Target density among crystals of space group P6_222

Among 14 crystals of space group P6_222, one with a density of 8.78 g/cm³, within 0.40 g/cm³, is sought. Candidates are calculated one at a time with SevenNet-0 in SevenNet. The mean atomic mass of each candidate is already known:

```
candidate  mean atomic mass (u)
MoSi2                      50.7
BeF2                       15.7
WSn2                      140.4
GeO2                       34.9
TiO2                       26.6
CO2                        14.7
WSi2                       80.0
TaGe2                     108.7
Mg2Ni                      35.8
WGe2                      109.7
Al2W                       79.3
CrSi2                      36.1
SnO2                       50.2
NbSi2                      49.7
```

Among crystals of space group P6_222, those with a higher mean atomic mass have mostly had a higher density in earlier results, and the choice of candidates follows this.

First candidate: Mg2Ni, giving 3.48 g/cm³.

Since the value is too low, the search moves to a higher mean atomic mass: WSi2 (80.0 u), giving 9.72 g/cm³.

A linear estimate from the last two results places the target near a mean atomic mass of 73.3 u. The closest remaining candidate is Al2W, at 79.3 u, giving 8.50 g/cm³.

The value falls inside the tolerance, so the search stops with this crystal.